Determination of the pressure yielding a specified band gap for Rb2S (antifluorite)

A band gap of 2.48 eV, within 0.03 eV, was sought for Rb2S (antifluorite) by varying the pressure. All runs were performed with PBEsol in Quantum ESPRESSO. Results can be obtained at 0, 2, 4, 6 and 8 GPa, and at no other settings.

At 0 GPa, the first calculation yielded 2.00 eV.

With the first run placed at the end of the range and its value found to be too low, the settings on one side were excluded. The calculation at 4 GPa followed and gave 2.31 eV.

A straight line through the last two runs reaches the target at about 6.2 GPa. The nearest available setting, 6 GPa, gave 2.42 eV.

According to a straight line through the two latest results, the target lies at about 7.1 GPa. At 8 GPa, the nearest possible setting, 2.50 eV was obtained.

The target of 2.48 eV was thus met within the tolerance, and no further runs were made.

All runs are summarized below in chronological order.

| pressure (GPa) | band gap (eV) |
|---|---|
| 0 | 2.00 |
| 4 | 2.31 |
| 6 | 2.42 |
| 8 | 2.50 |